Which share of Ti replaced by W gives TiCu (P4/nmm) the wanted lattice parameter a

Using vdW-DF-cx in SIESTA 5.4.2, I searched for the share of Ti replaced by W at which TiCu (P4/nmm) has a lattice parameter a of 3.1309 Å, to within 0.0050 Å. The available runs cover 0, 25, 50, 75 and 100 % and nothing in between.

The first run, at 25 %, gives 3.0878 Å.

That is too low, and one run does not tell me which way to go, so I try 0 % next. It gives 3.0716 Å.

Drawing a straight line through the last two results puts the target at about 92 %. At 100 %, the nearest setting I can use, the result is 3.1804 Å.

A linear estimate gives about 55 %. The nearest available setting is 50 %, and there the value is 3.1332 Å.

That is within the tolerance, so I ended the search here after four runs.

Below is the full set of runs mentioned above, from first to last.

| share replaced (%) | a (Å) |
|---|---|
| 25 | 3.0878 |
| 0 | 3.0716 |
| 100 | 3.1804 |
| 50 | 3.1332 |